This section describes a search for the biaxial strain in the (10-10) plane that brings the volume per atom of Ti2MnNiO6 (R3) to 10.178 Å³, within a tolerance of 0.020 Å³. All runs used PBE in the unnamed code. Runs could be performed only at -3, -2, -1 and 0 %.

Starting at 0 %, we obtain 10.523 Å³. At this point the value is too high. It is known that stretching a crystal usually gives it more volume. Following this, we chose -1 %, which gives 10.407 Å³. Fitting a straight line to the last two points gives an estimate of about -3.0 %. The next run is at the nearest available setting, -3 %, and gives 10.189 Å³. This is within the tolerance, so the search is complete.